Matching a required band gap among crystals that contain gallium

Among 13 crystals that contain gallium, one with a band gap of 1.3 eV, within 0.2 eV, is sought. Calculations use HSE06@PBE in GPAW, one candidate per run. Crystal structures were relaxed beforehand with PBEsol. Mean atomic mass is already known for each candidate:

```
candidate     structure  mean atomic mass (u)
LiGaS2             P2_1                 35.20
NaGaO2         P6_3/mmc                 31.18
Al2GaInSbAs3         P1                 73.13
AlGaInN3           C2/m                 42.26
MgGa4CdO8           R3m                 38.83
GaInN2           Pmc2_1                 53.14
AlGa5N6              Pm                 38.30
Al5GaP6              Pm                 32.54
Al2GaF9          P4/mmm                 24.56
Sr2TaGaO6          I4/m                 52.19
Al2Ga2As3P           Pm                 56.14
AlGaIn3As5           Cm                 81.58
Li5GaTeN2        P4/mmm                 28.89
```

In earlier results for crystals that contain gallium, the mean atomic mass and the band gap mostly move in opposite directions. A candidate with a higher mean atomic mass is therefore expected to have a smaller band gap. Starting with GaInN2, the calculated band gap is 1.6 eV. Al2Ga2As3P follows, chosen for its higher mean atomic mass of 56.14 u. Result: 2.0 eV. Al2Ga2As3P shifted the value the wrong way. Mean atomic mass does not account for everything here. Al2GaInSbAs3 follows, chosen for its higher mean atomic mass of 73.13 u. Result: 1.3 eV. The target is met within the tolerance, and this crystal ends the search.